**In search of the right biaxial strain in the (111) plane: the minimum optical phonon frequency of SiGe7 (P-43m)**

Calculations with PBEsol, performed in GPAW 26.7.0, are used to locate the biaxial strain in the (111) plane at which SiGe7 (P-43m) has a minimum optical phonon frequency of 73.2 cm⁻¹, within 0.4 cm⁻¹. Within this study, a crystal can be computed at -1.6, -0.8, 0, +0.8 and +1.6 % only.

An initial run is made at −1.6 %, and it gives 65.3 cm⁻¹. The search began at the very edge of the available settings, and that first result fell short. The next step was therefore 0 %, and it produced 70.2 cm⁻¹. A straight line through the previous two results meets the target at approximately +0.98 %. Running at the nearest available setting, +0.8 %, gives 72.2 cm⁻¹. Since the value is approaching the target but has not reached it, the following run is at +1.6 %. It returns 73.3 cm⁻¹. That is close enough to the target of 73.2 cm⁻¹, so the search stops after four runs. If the value is interpolated between runs, 73.2 cm⁻¹ itself corresponds to roughly +1.527 %.

For reference, all of the runs discussed so far are collected in the following table, in the sequence in which they were made.

| strain (%) | min. optical phonon at Γ (cm⁻¹) |
|---|---|
| −1.6 | 65.3 |
| 0 | 70.2 |
| 0.8 | 72.2 |
| 1.6 | 73.3 |